Target: a volume per atom of 9.426 Å³ for MgCoO2 (R-3m), within 0.020 Å³. The pressure is varied, and each run is calculated with SevenNet-l3i5 in SevenNet. The available settings are limited to 0, 2, 4, 6 and 8 GPa.

The run at 0 GPa comes first and gives 9.675 Å³.

As the value is too high and pressure lowers the volume per atom, the next run uses 2 GPa. The result is 9.541 Å³.

Fitting a straight line to the last two runs puts the target near 3.7 GPa. At 4 GPa, the nearest available setting, the result is 9.425 Å³.

This lies within the tolerance, and the search is complete.